The biaxial strain in the (100) plane at which the mean nearest-neighbour distance of Mg2AlCuSe4 (I-42m) attains 2.4553 Å, to within 0.0010 Å, is to be determined. For this purpose, calculations are carried out with SOGGA using VASP 6.6.1. The settings open to calculation are restricted to -3, -1.5, 0, +1.5 and +3 %.

The starting point is 0 %, for which 2.4424 Å is found. Because the current result is too low and stretching a crystal usually moves its atoms apart, the search proceeds to +3 %. The value found there is 2.4547 Å. This value lies within the tolerance of the target, so the search is concluded after two runs.